Using PBE in GPAW, we calculate the ionisation energy of one candidate at a time, looking among 11 films with (10-10) faces for one that gives 7.5 eV within 0.1 eV. The following table collects the band gap of each candidate from earlier calculations.

```
candidate	crystal structure	film	band gap (eV)
CdSe(10-10)	wurtzite	7.6 Å	1.318
Mg3Te2S(10-10)	–	12 Å, S at the surface	2.317
GaInBiI(10-10)	P6_3mc	4.4 Å	0.504
Sc2InN3(10-10)	P-3m1	11.3 Å	0.347
BP(10-10)	wurtzite	11.1 Å	0.564
AlP(10-10)	wurtzite	16.7 Å	1.822
LiCl(10-10)	wurtzite	10.2 Å	5.773
Cd6Te5Se(10-10)	P31m	13.9 Å	1.216
BN(10-10)	wurtzite	13.3 Å	3.857
CdS(10-10)	P6_3mc	10.9 Å	1.166
HgTe(10-10)	P3_221	11.0 Å	0.903
```

Among films with (10-10) faces, earlier results show that the ionisation energy is mostly higher when the band gap is larger. This guides our choice of candidate.

First up is BN(10-10), for which we obtain 6.5 eV. We are below the target, so we go to LiCl(10-10), whose band gap of 5.773 eV is larger. This gives 7.5 eV. This lies within the tolerance, so the search ends with this crystal.